Searching crystals that contain magnesium for a specified band gap

The aim is to identify, among 9 crystals that contain magnesium, a crystal whose band gap is 2.54 eV within 0.20 eV. Candidates are calculated sequentially with GLLB-SC, using GPAW. Before these calculations, all structures were relaxed with r2SCAN.

The mean atomic mass of each candidate is already known and is listed below.

```json
[
  {"candidate": "MgHgTe2 (R3m)", "mean atomic mass (u)": 120},
  {"candidate": "BaMgBr2F2 (Cm)", "mean atomic mass (u)": 60},
  {"candidate": "MgTiSe3 (R-3)", "mean atomic mass (u)": 62},
  {"candidate": "Mg5CdSe4S2 (Cm)", "mean atomic mass (u)": 51},
  {"candidate": "MgZn5Se6 (Pmm2)", "mean atomic mass (u)": 69},
  {"candidate": "MgO2 (Pa-3)", "mean atomic mass (u)": 19},
  {"candidate": "MgHgSe2 (R3m)", "mean atomic mass (u)": 96},
  {"candidate": "Mg2Cd2Te3Se (Fmm2)", "mean atomic mass (u)": 92},
  {"candidate": "Mg2ZnCdSe2S2 (Cm)", "mean atomic mass (u)": 56}
]
```

Within crystals that contain magnesium, earlier results associate a higher mean atomic mass mostly with a smaller band gap, which guides the choice.

1. The search begins with MgHgTe2, which gives 0.77 eV.
2. With the value too low, the next choice is MgHgSe2, whose mean atomic mass of 96 u is lower. The calculation gives 0.99 eV.
3. This is below the target, so a crystal with a lower mean atomic mass is taken next: MgZn5Se6, with a mean atomic mass of 69 u. It gives 2.59 eV.

The calculation for MgZn5Se6 yields 2.59 eV and thereby meets the target, after three runs.